Task: find which of 14 crystals of space group P3m1 has a transverse speed of sound of 2.702 km/s, within 0.090 km/s. Transverse speed of sound is calculated one candidate at a time with PET-OMat-S in UPET. The table lists the mean nearest-neighbour distance of every candidate, taken from earlier calculations.

```
candidate     mean nearest-neighbour distance (Å)
Co2NiPt                                     2.491
Zr2HfTaNb2N6                                2.229
Cd2Hg2Te3Se                                 2.811
NiCuIr                                      2.540
AlBP2                                       2.094
NbVC                                        2.100
V4MoAs4C                                    2.412
TaWMoP3                                     2.478
Al2In4Sb3N3                                 2.339
InAgSn                                      2.983
InCuAuBi                                    2.724
Ni5Ru3Si2Ge2                                2.421
ZnCd2CuO4                                   2.065
Mg2HgAs2                                    2.752
```

Earlier results for crystals of space group P3m1 mostly pair a larger mean nearest-neighbour distance with a lower transverse speed of sound. The next candidate is chosen on that basis.

Starting with V4MoAs4C, the calculated transverse speed of sound is 3.722 km/s.

The value is too high. InCuAuBi, whose mean nearest-neighbour distance is larger at 2.724 Å, gives 1.298 km/s.

Estimating linearly, the target corresponds to a mean nearest-neighbour distance of about 2.543 Å. NiCuIr, at 2.540 Å, is run next and gives 2.644 km/s.

The target is met by NiCuIr: 2.644 km/s.